Which of these 15 films that contain mercury has an ionisation energy of 5.324 eV, to within 0.100 eV? We work through them one at a time with HSE06@PBE in GPAW 26.7.0. We did not relax the structures again here. They come from an earlier relaxation with PBE.

The following table collects the band gap of the candidates from earlier calculations.

| candidate | crystal structure | film | band gap (eV) |
|---|---|---|---|
| ZnCdHg2S4(010) | Cm | 4.1 Å | 2.6 |
| HgWTeO6(100) | P-42_1m | 5.3 Å | 4.4 |
| Zn2CdHgS4(11-20) | P3m1 | 8.0 Å | 2.6 |
| BeCdHgTe3(11-20) | P3m1 | 4.5 Å | 2.6 |
| MgHg2SeS2(11-20) | P3m1 | 6.4 Å | 2.1 |
| HgTe(110) | – | 14 Å, Te at the surface | 0.7 |
| HgAs2O6(11-20) | P-31m | 7.4 Å | 3.6 |
| Mg2CdHgTe4(010) | Cm | 4.7 Å | 2.8 |
| Zn2Cd2Hg2Te3Se3(010) | – | 9 Å, Se at the surface | 1.4 |
| Na2HgO2(110) | I4/mmm | 9.8 Å | 3.3 |
| ZnCdHgS3(010) | Cm | 4.1 Å | 2.9 |
| Zn3CdHg2Se6(010) | Cm | 19.0 Å | 1.3 |
| HgSe(10-10) | P3_221 | 12.4 Å | 2.1 |
| Cs2HgO2(110) | I4/mmm | 6.4 Å | 3.5 |
| Hg3TeSe2(110) | – | 7 Å, Se at the surface | 1.0 |

A useful guide for films that contain mercury: in earlier results, a larger band gap mostly came with a higher ionisation energy. We choose candidates with this in mind. We begin with Mg2CdHgTe4(010) and obtain 6.045 eV. To bring the value down we choose a smaller band gap: MgHg2SeS2(11-20) has 2.1 eV and gives 6.377 eV. With MgHg2SeS2(11-20) we went further from the target instead of closer. The band gap clearly does not decide everything, but we continue. To bring the value down we choose a smaller band gap: Hg3TeSe2(110) has 1.0 eV and gives 5.800 eV. That is too high, so next we take a crystal with a smaller band gap: HgTe(110), whose band gap is 0.7 eV. It gives 5.292 eV. That meets the target of 5.324 eV within the tolerance, and the search stops here.